# Tuning the mean nearest-neighbour distance of AlIn3P4 (Cm) by strain along [001] under uniaxial stress

For AlIn3P4 (Cm), the strain along [001] under uniaxial stress is sought at which the mean nearest-neighbour distance equals 2.454 Å to within 0.001 Å. The runs are done with r2SCAN in VASP. The available settings are limited to -2.4, -1.6, -0.8 and 0 %.

A first calculation at 0 % yields 2.458 Å. So far the value was too high. The next setting, -0.8 %, lies on the side indicated by the fact that stretching a crystal usually moves its atoms apart. Its result was 2.455 Å. This lies within the tolerance of the target, so the search ends.